I looked for a crystal among 9 crystals that contain zirconium with a formation energy of -3.534 eV/atom, within 0.100 eV/atom, calculating the formation energy for one candidate at a time with LDA in Quantum ESPRESSO 7.5.

From earlier calculations, I have the following values of mean nearest-neighbour distance for the candidates.

\begin{tabular}{lrr}
\hline
candidate & structure & mean nearest-neighbour distance (Å) \\
\hline
ZrHfTa2Si4 & Pm & 2.51 \\
Sr2ZrTiO6 & P4mm & 2.08 \\
Zr4HfCN4 & R-3m & 2.26 \\
ZrSi2C3 & P3m1 & 1.92 \\
ZrV2 & cubic Laves & 2.69 \\
ZrTaSi2 & P4/mmm & 2.58 \\
ZrTiN2 & P3m1 & 2.16 \\
ZrHfCN & R3m & 2.27 \\
ZrHfO4 & Pmmn & 2.06 \\
\hline
\end{tabular}

Earlier results for crystals that contain zirconium show that those with a larger mean nearest-neighbour distance mostly have a higher formation energy. I used this to guide the choice of the next candidate. The first candidate is ZrHfO4, whose formation energy comes out as -3.895 eV/atom. To raise the result, I turned to ZrTiN2, which has a larger mean nearest-neighbour distance of 2.16 Å. Its result is -2.142 eV/atom. A linear estimate from the last two points gives a mean nearest-neighbour distance of about 2.08 Å, so I chose Sr2ZrTiO6, whose mean nearest-neighbour distance of 2.08 Å is the nearest among the remaining candidates. This gives -3.582 eV/atom. The search therefore ends here, with this crystal as the one sought.